### The biaxial strain in the (111) plane at which BAs (zinc blende) reaches a target density

To find the biaxial strain in the (111) plane giving BAs (zinc blende) a density of 5.179 g/cm³ (tolerance 0.010 g/cm³), a series of PBEsol calculations was carried out in Quantum ESPRESSO. Results can only be obtained for -1.6, -0.8, 0, +0.8 and +1.6 %.

A first run at 0 % yields 5.252 g/cm³. At this stage the result is too high. It is known that stretching a crystal usually lowers its density, so the search moved to +1.6 %, which gave 5.106 g/cm³. The last two runs, joined by a straight line, reach the target at approximately +0.80 %. The next run is therefore at +0.8 %, which gives 5.178 g/cm³. This meets the target within the tolerance, so the search is complete after three runs.

Below is the full set of runs, listed in the order performed.

| strain (%) | density (g/cm³) |
|---|---|
| 0 | 5.252 |
| 1.6 | 5.106 |
| 0.8 | 5.178 |